Goal: pick, from 15 crystals of two elements, a crystal with a mean nearest-neighbour distance of 2.621 Å within 0.030 Å. The mean nearest-neighbour distance comes from TPSS runs in VASP 6.6.1, one candidate at a time.

Each candidate's mean atomic mass is already known and appears below.

| candidate | mean atomic mass (u) |
|---|---|
| LaSb (rock salt) | 130.3 |
| SiC (Cm) | 20.0 |
| Ni3Pt (Cu3Au type) | 92.8 |
| SiGe3 (P-3m1) | 61.5 |
| LaGa2 (I4_1/amd) | 92.8 |
| LaGe2 (I4_1/amd) | 94.7 |
| AlAg (CsCl type) | 67.4 |
| SiSe2 (C222_1) | 62.0 |
| Mg2Si (antifluorite) | 25.6 |
| LaP (rock salt) | 84.9 |
| AgPt3 (Cu3Au type) | 173.3 |
| IrPb (P6/mmm) | 199.7 |
| PdPt (P4/mmm) | 150.8 |
| AlIn (P4/mmm) | 70.9 |
| AlPt (R-3m) | 111.0 |

Earlier results show a trend within crystals of two elements. A higher mean atomic mass mostly comes with a larger mean nearest-neighbour distance, which points to the next candidate.

The first calculation, for Ni3Pt, returns a mean nearest-neighbour distance of 2.560 Å.

Too low. The next choice is AlPt, with a higher mean atomic mass of 111.0 u, and it returns 2.637 Å.

The result lies within the tolerance, so this is the crystal we look for, found after two runs.